The lattice parameter c of MoSi2 (I4/mmm) is to be brought to 7.808 Å, within 0.006 Å, by adjusting the pressure. Each setting is calculated with PBEsol using the unnamed code. Calculations are available only at the following settings: 0, 3, 6, 9 and 12 GPa.

At 0 GPa, the first run yields 7.821 Å.
It is known that pressure usually shortens the lattice parameters. With the current value too high, the next run therefore uses 6 GPa and returns 7.763 Å.
With the target bracketed by 0 GPa and 6 GPa, the next setting is 3 GPa, which lies between them. The value there is 7.791 Å.
Here the search finishes with no setting inside the tolerance. The results for 0 GPa and 3 GPa, which sit next to each other among the available settings, bracket the target of 7.808 Å. The nearest result is that of 0 GPa, 7.821 Å, and a linear estimate puts the target at about 1.3 GPa.